For GaCuSe2 (I-42d), the biaxial strain in the (110) plane is sought at which the maximum zone-centre phonon frequency without LO shift equals 236.9 cm⁻¹ within a tolerance of 0.7 cm⁻¹. The calculations use PET-OMat-S+D3(BJ) in UPET 0.3.1. At settings other than 0, +0.75, +1.5 and +2.25 %, no runs could be done.

The first run, at +2.25 %, gives 235.6 cm⁻¹.

The value from the first run is too low, and that run used the extreme setting. Accordingly, the search continues on the one remaining side with +1.5 %, which gives 239.0 cm⁻¹.

Between the adjacent settings +1.5 % and +2.25 % the result passes the target of 236.9 cm⁻¹ without either value lying within the tolerance. The nearest result is that of +2.25 %, 235.6 cm⁻¹. Interpolating linearly, the target would be reached at about +1.96 %.